Here we're looking for the strain along [0001] under uniaxial stress that gives SiGe3 (P3m1) a mean nearest-neighbour distance of 2.3752 Å, within 0.0006 Å. The calculations are done with LDA in CP2K 2026.2. We can only run it at -1.5, -1, -0.5 and 0 %, so those are the settings to pick from.

At 0 %, the result is 2.3877 Å. So far the result is too high. The physics helps here: stretching a crystal usually moves its atoms apart. Following that, we pick −1 %, which comes out at 2.3796 Å.

If you draw a straight line through the last two points, it reaches the target near −1.54 %. So we go to −1.5 %, the closest available, and get 2.3754 Å. That's within the tolerance of the target, so we can stop here.